For Si6GeC7 (R3m), which strain along [11-20] under uniaxial stress gives a volume per atom of 10.70 Å³ within 0.01 Å³? Calculations with PBE in the unnamed plane-wave code answer this. The calculations cover -0.5, 0, +0.5 and +1 %. No other settings are available.

Start at 0 %. Result: 10.74 Å³.

It is known that stretching a crystal usually gives it more volume. The value is too high, so -0.5 % is the next setting. It gives 10.70 Å³. 10.70 Å³ at -0.5 % is close enough to 10.70 Å³. The search ends after two runs.